For MgCdSeS (P3m1), the thickness of a film with (11-20) faces giving a mean nearest-neighbour distance of 2.43 Å within 0.01 Å is located with PBEsol calculations in the unnamed code. Calculations can be carried out only at 4.2, 8.3, 12.5 and 16.7 Å.

A first run is made at 8.3 Å, giving 2.46 Å.

This is too high, and the direction is not yet known, so a second run is made at 16.7 Å. It gives 2.48 Å.

This moved away from the target, so the next run is made at 4.2 Å on the other side, yielding 2.43 Å.

The target of 2.43 Å is thus met within the tolerance, and the search is concluded after three runs.